## Dependence of the mean nearest-neighbour distance of Al2SbP (R3m) on the pressure and search for a target value

The question addressed here is which pressure yields a mean nearest-neighbour distance of 2.4266 Å for Al2SbP (R3m), within 0.0040 Å. It is answered by PBEsol calculations in the unnamed plane-wave code. The settings accessible to the calculations are restricted to 0, 2, 4, 6 and 8 GPa.

The search is started at 0 GPa, which yields 2.4479 Å. The last value was found to be too high. This points to the side of 2 GPa, because pressure usually brings the atoms closer together, and a value of 2.4264 Å was obtained with that setting.

Since the deviation from 2.4266 Å is within the tolerance, this setting was accepted and the search was terminated after two runs. The setting that would give exactly 2.4266 Å is estimated by interpolation to be about 1.98 GPa.